This search looks for the biaxial strain in the (100) plane that gives YSc2GaN4 (I4/mmm) a band gap of 0.347 eV, within 0.009 eV. Each run is a calculation with LDA in CP2K. These calculations start from structures relaxed with PBEsol. Runs were possible at a fixed set of values, namely -3, -2, -1 and 0 %.

We start at 0 %. The result is 0.401 eV. Starting at one end of the range gave a value above the target. The search can now only go in one direction. It continues with -1 %. The result there is 0.343 eV. This meets the target closely enough, and the search ends.